Screening crystals of space group P-4m2 that contain oxygen for a chosen maximum zone-centre phonon frequency without LO shift

Goal: among 12 crystals of space group P-4m2 that contain oxygen, find one whose maximum zone-centre phonon frequency without LO shift is 676 cm⁻¹ within 4 cm⁻¹. Calculations use PBE in GPAW 26.7.0, one crystal at a time. For each candidate, the mean nearest-neighbour distance is known from earlier calculations:

```
candidate  mean nearest-neighbour distance (Å)
ZrHfO4                                  2.0766
YNbO4                                   2.0914
ScTaO4                                  2.0237
NbAlO4                                  1.9063
YTaO4                                   2.1054
MgZnO2                                  1.9919
GeSnO4                                  1.9358
HfGeO4                                  1.9638
HfSnO4                                  2.0542
LuNbO4                                  2.0709
HfTiO4                                  1.9941
LaNbO4                                  2.1580
```

Earlier results show a trend for crystals of space group P-4m2 that contain oxygen. A larger mean nearest-neighbour distance usually comes with a lower maximum zone-centre phonon frequency without LO shift. We choose candidates with this in mind. The first candidate is MgZnO2. Its maximum zone-centre phonon frequency without LO shift comes out as 516 cm⁻¹. The value is below the target. We move to a smaller mean nearest-neighbour distance and try GeSnO4 (1.9358 Å), which gives 737 cm⁻¹. A line through the last two points suggests a mean nearest-neighbour distance of roughly 1.9513 Å. Among those left, HfGeO4 is closest at 1.9638 Å and gives 717 cm⁻¹. Summary: no hit. Expected mean nearest-neighbour distance: between 1.9638 Å and 1.9919 Å, based on the results and the search rule. Untried candidates in that range: none. Closest result: HfGeO4, with 717 cm⁻¹.